Searching crystals of space group P1 that contain phosphorus for a target formation energy

The task is to find, among 11 crystals of space group P1 that contain phosphorus, one with a formation energy of -0.2844 eV/atom (within 0.0200 eV/atom). Candidates are calculated one by one using PBE in Quantum ESPRESSO 7.5. The table below gives the mean atomic mass of each candidate, which is known beforehand.

```
candidate     mean atomic mass (u)
Al2In2SbAs2P                 73.27
Al3Ga3AsP5                   43.33
In5BAs4P2                    78.88
Ga2In2Sb2AsP                 89.81
Al7Sb3AsP3                   51.57
AlGaIn2As2P2                 67.27
In5AsP3N                     75.60
In4As2PN                     81.76
Ni4SbAsP2S4                  51.80
Al3GaIn2P2N4                 41.52
AlGaBiP                      84.16
```

Among crystals of space group P1 that contain phosphorus, a higher mean atomic mass has mostly gone with a higher formation energy in earlier results. That guides the choice here.

The search opens with Al3GaIn2P2N4, whose formation energy is -0.5003 eV/atom.

The result is too low. We move to AlGaIn2As2P2, whose mean atomic mass is higher at 67.27 u, and get -0.3284 eV/atom.

Drawing a straight line through the last two results, the target should lie near a mean atomic mass of 73.86 u. The closest remaining candidate is Al2In2SbAs2P (73.27 u), which gave -0.2974 eV/atom.

That fits the target of -0.2844 eV/atom. The crystal is found after three runs.